## Finding the biaxial strain in the (100) plane at which Lu2AsPO8 (I-4m2) reaches a chosen band gap

Problem: at which biaxial strain in the (100) plane does the band gap of Lu2AsPO8 (I-4m2) reach 4.29 eV, within 0.02 eV? We answer this with PBEsol calculations in VASP 6.6.1. Calculations are available only at the following settings: -1.6, -0.8, 0, +0.8 and +1.6 %.

At -1.6 %, the first result is 4.40 eV.

Here the first result is too high, and it came from an extreme setting. That leaves settings on one side only. Taking 0 % next, we obtain 4.19 eV.

From a linear estimate based on the last two results, the target lies near -0.76 %. At -0.8 %, the closest setting, the result is 4.29 eV.

We have reached the target of 4.29 eV within the tolerance, so we stop.